## Search over biaxial strain in the (0001) plane for a target mean nearest-neighbour distance of Cd6TeSe2S3 (P3m1)

I searched for the biaxial strain in the (0001) plane that gave Cd6TeSe2S3 (P3m1) a mean nearest-neighbour distance of 2.6308 Å within 0.0010 Å, calculating each setting with SevenNet-l3i5 in SevenNet 0.13.0. The calculations could only be run at -1.5, -0.75, 0, +0.75 and +1.5 %.

Starting at 0 %, I got 2.6217 Å. With the result too low, I used the fact that stretching a crystal usually moves its atoms apart to pick the side of the next step. +0.75 % gave 2.6266 Å. The last two runs, joined by a straight line, pointed to about +1.39 %. The closest setting I could use was +1.5 %, and it gave 2.6313 Å. With that run inside the tolerance, the search was complete after three runs.

Below is the full list of runs, in the same order as they were made.

| strain (%) | mean nearest-neighbour distance (Å) |
|---|---|
| 0 | 2.6217 |
| 0.75 | 2.6266 |
| 1.5 | 2.6313 |